Finding the share of N replaced by C that gives TaNbVN3 (P-6) a chosen density

For TaNbVN3 (P-6), the density is to reach 9.360 g/cm³, within 0.030 g/cm³. The share of N replaced by C needed for this is found with PBEsol calculations in CP2K. Runs are available only at 0, 33.3, 66.7, 83.3 and 100 %.

The first setting is 100 %. It gives 9.079 g/cm³. Too low a result at the end of the range leaves only one direction open. The first run gave such a result. The next run therefore uses 66.7 %. It yields 9.173 g/cm³. A straight line through the last two points crosses the target at about 0 %. The run at 0 %, the nearest setting, gives 9.603 g/cm³. A linear estimate from the last two runs puts the target near 38 %. The closest available setting is 33.3 %, which gives 9.369 g/cm³. With this, the target is reached. Four runs were needed in total.

The table below lists all runs in the order in which they were made.

| share replaced (%) | density (g/cm³) |
|---|---|
| 100 | 9.079 |
| 66.7 | 9.173 |
| 0 | 9.603 |
| 33.3 | 9.369 |